**Share of S replaced by Se as a control of the band gap in LiGaS2 (I-42d)**

At which share of S replaced by Se does the band gap of LiGaS2 (I-42d) come to 3.700 eV, within 0.050 eV? We answer this with HISS+SOC calculations in the unnamed plane-wave code. Calculations are available only at 0, 25, 50, 75 and 100 %.

A first run at 100 % returns 3.588 eV. Because the first run, at the end of the range, produced a value below the target, the search continued on the only side left. The run at 50 % gave 4.189 eV.

With the target bracketed by 50 % and 100 %, the next calculation is at 75 %, yielding 3.855 eV. Between 75 % and 100 %, two adjacent settings, the result passes through 3.700 eV without either run falling within the tolerance. The search thus ends without a match. The nearest result, 3.588 eV, belongs to 100 %, and interpolation places the target at about 90 %.